Using PBE in VASP 6.6.1, we search for the share of Na replaced by Li at which the mean nearest-neighbour distance of Na2CO3 (C2/m) equals 1.597 Å within 0.007 Å. Only the settings 0, 25, 50, 75 and 100 % are available for runs.

We start at 75 % and obtain 1.557 Å. Too low. One point gives no direction, so the second run is at 100 %, giving 1.556 Å. That step increased the distance to the target. The next run, at 25 % on the other side, gives 1.624 Å. A straight line through the last two results meets the target at about 55 %, so we run at the nearest available setting, 50 %, and get 1.594 Å. This is close enough to the target, and the search ends after four runs.

Runs to date, in order of execution:

| share replaced (%) | mean nearest-neighbour distance (Å) |
|---|---|
| 75 | 1.557 |
| 100 | 1.556 |
| 25 | 1.624 |
| 50 | 1.594 |